The minimum optical phonon frequency of CoSe (NiAs type) is to reach 58.98 cm⁻¹, within 1.00 cm⁻¹, by a suitable choice of strain along [0001] under uniaxial stress. Calculations with PET-OMat-S in UPET find it. Runs are possible only at -3.6, -2.4, -1.2 and 0 %.

Run 1, at 0 %, gives 84.64 cm⁻¹. An end setting was used first and its value is too high. Only one side is left to search, and -2.4 % comes next, with 70.00 cm⁻¹.

Drawing a straight line through the last two points puts the target near -4.2 %. We run the nearest setting, -3.6 %, and get 58.74 cm⁻¹. This is within the tolerance, and the search stops here, after three runs.